Aim of this series: the share of Ni replaced by Ru giving NiSi2 (fluorite) a volume per atom of 13.70 Å³ within 0.09 Å³, found from runs with RPBE in the unnamed code. Only the settings 0, 25, 50, 75 and 100 % were available for runs.

Run 1 was made at 100 % and gave 15.45 Å³.

The first run had used a setting at one end of the range, and its result was too high. Only settings on one side were left, so 50 % came next. It gave 14.48 Å³.

The last two results, joined by a straight line, put the target near 10 %. The next run was at 0 %, the closest available, and gave 13.73 Å³.

The search ended here, since the result was inside the tolerance. Total: three runs.